**Zr2Hf2Si3Ge (Pm): biaxial strain in the (001) plane required for a given volume per atom**

We look for the biaxial strain in the (001) plane at which Zr2Hf2Si3Ge (Pm) has a volume per atom of 17.602 Å³, within 0.050 Å³. The runs use PET-MAD-S 1.6 in UPET. The set of settings for which results can be obtained is limited to -2.4, -1.2, 0, +1.2 and +2.4 %.

At -1.2 %, the first run yields 17.343 Å³.
The current result is too low. It is known that stretching a crystal usually gives it more volume. The search therefore moves to +1.2 %, which yields 17.807 Å³.
The linear estimate from the last two runs is about +0.1 %. The next run is at the nearest setting, 0 %, and gives 17.568 Å³.
The result lies within the tolerance, and the search stops here, after three runs.

The table below collects every run described so far, in the sequence in which they were performed.

```
strain (%)	volume per atom (Å³)
-1.2	17.343
1.2	17.807
0	17.568
```